Among 11 crystals that contain niobium, we look for one with a density of states near the Fermi level of 0.29 states/eV per atom, within 0.03 states/eV per atom. The density of states near the Fermi level is calculated for one candidate at a time with revPBE in FLEUR. The crystal structures used here had been relaxed beforehand with a different method, PBEsol. The following table shows the mean atomic mass of each candidate, a property available before the search begins.

\begin{tabular}{lrr}
\hline
candidate & structure & mean atomic mass (u) \\
\hline
NbN & P-62m & 53.5 \\
NbMo & Cmme & 94.4 \\
Nb2WMo2 & C2/m & 112.3 \\
TiNbMo2 & Heusler & 83.2 \\
TiNbIr4 & F-43m & 151.6 \\
HfNbSi & P3m1 & 99.8 \\
Sr2NbSnO6 & P4/mmm & 48.3 \\
Ta3NbC4 & P4/mmm & 85.5 \\
Hf2NbCN2 & Immm & 81.7 \\
Nb4Si2CN & P-3m1 & 56.7 \\
TaNbMo2 & Cmm2 & 116.4 \\
\hline
\end{tabular}

Among crystals that contain niobium, a higher mean atomic mass has mostly gone together with a higher density of states near the Fermi level in earlier results, and the search makes use of this. For TaNbMo2, tried first, the density of states near the Fermi level is 0.66 states/eV per atom. To bring the value down toward the target, we take Ta3NbC4, with a lower mean atomic mass of 85.5 u. Its result is 0.31 states/eV per atom. This result is within the tolerance, and so this crystal is the answer to the search.